Finding the biaxial strain in its plane that gives MoTeSe (single layer) a chosen maximum zone-centre phonon frequency without LO shift

For MoTeSe (single layer), the question is which biaxial strain in its plane gives a maximum zone-centre phonon frequency without LO shift of 276 cm⁻¹ within 1 cm⁻¹. It is answered with SevenNet-0 calculations, run in SevenNet 0.13.0. Calculations can be run only at the settings 0, +1, +2 and +3 %, so the answer has to be taken from among these values.

The first run, at +2 %, gives 271 cm⁻¹. This is too low. With only one run, the direction is not yet known, so a second run is made at 0 %. It gives 281 cm⁻¹. A straight line through the last two runs reaches the target at about +1.0 %. The nearest available setting is +1 %, which gives 276 cm⁻¹. The target, 276 cm⁻¹, is reached within the tolerance, so the search ends.